### Finding a crystal with a target effective hole mass among crystals of space group Cm

We search 11 crystals of space group Cm for an effective hole mass of 0.62 mₑ, within 0.02 mₑ, and calculate the effective hole mass for one candidate at a time with r2SCAN in VASP. Earlier calculations supply the band gap for all candidates, and I list them here.

| candidate | band gap (eV) |
|---|---|
| Si4GeSnC6 | 1.28 |
| Ag2HgSiSe3O | 0.41 |
| Al8AsP7 | 1.81 |
| Pb2Sb2Te3S2 | 0.32 |
| Cd4TeSeS2 | 0.87 |
| Ga3InSbP3 | 0.81 |
| Si5Ge3Sn2 | 0.30 |
| Mg4ZnHgSe2S4 | 2.01 |
| Al2InAsP2 | 1.84 |
| ZnCd3Te2Se2 | 0.95 |
| Al8In2SbAs4P5 | 1.08 |

Among crystals of space group Cm, a larger band gap mostly goes with a larger effective hole mass, according to earlier results. This guides which candidate I pick next.

The first candidate is Al8In2SbAs4P5, and its effective hole mass is 0.37 mₑ. Since the last value is too low, the next candidate is Al2InAsP2, with a larger band gap of 1.84 eV. We obtain 0.29 mₑ. The result for Al2InAsP2 moves away from the target, against the rule of thumb, so the band gap is not all that counts. We continue the search. To raise the result, we look for a crystal with a larger band gap. Mg4ZnHgSe2S4, at 2.01 eV, gives 0.62 mₑ. That is close enough to 0.62 mₑ, and the search ends with this crystal.